## Tuning the in-plane stress of TiSn3Se2S6 (C2) by changing the biaxial strain in the (100) plane

Suppose we need the in-plane stress of TiSn3Se2S6 (C2) to be -0.936 GPa, to within 0.090 GPa. At which biaxial strain in the (100) plane does that happen? Calculations with PBEsol in VASP 6.6.1 can tell us. You cannot pick any value you like here. Runs are possible at -1.6, -0.8, +0.8 and +1.6 %, and at no other settings.

To begin, a run at +0.8 % yields 0.432 GPa. So far the value is too high. Since more stretching needs more tensile stress, the next setting should lie on the side this points to, so we try -1.6 %. It gives -0.985 GPa. That is within the tolerance of the target, so the search is finished. An interpolation between the runs suggests that exactly -0.936 GPa lies at about -1.517 %.